# Search over share of P replaced by As for a chosen mean nearest-neighbour distance of LaP (rock salt)

At which share of P replaced by As does the mean nearest-neighbour distance of LaP (rock salt) come to 3.0639 Å, within 0.0030 Å? This was answered with PET-OMAD-S calculations in UPET. Runs were possible only at 0, 25, 50, 75 and 100 %.

Run 1 was made at 25 % and gave 3.0192 Å. The value was below the target. With a single run the direction was unknown, so a second run followed at 75 %, giving 3.0547 Å.

The value approached the target without reaching it, so 100 % was tried next. It returned 3.0690 Å. No available setting satisfied the tolerance. The two neighbouring runs, 75 % and 100 %, enclosed 3.0639 Å between them. The nearer result belonged to 100 % (3.0690 Å), and linear interpolation indicated about 91 %.

The table below records every run from this study in the order it was carried out.

| share replaced (%) | mean nearest-neighbour distance (Å) |
|---|---|
| 25 | 3.0192 |
| 75 | 3.0547 |
| 100 | 3.0690 |